Using GFN1-xTB in tblite 0.8.0, I look for the strain along [100] under uniaxial stress at which the density of TaW2MoS8 (Pmm2) equals 7.270 g/cm³, within 0.006 g/cm³. Keep in mind that the calculations cover just 0, +0.8, +1.6 and +2.4 %. Values in between were not computed.

I begin with 0 %, which yields 7.345 g/cm³. The current result is too high. I use the fact that stretching a crystal usually lowers its density to choose the side, and run +0.8 %. The result is 7.306 g/cm³.

According to a linear estimate from the last two runs, about +1.54 % should hit the target. The nearest available choice is +1.6 %. It yields 7.269 g/cm³. That is close enough to 7.270 g/cm³, and the search ends.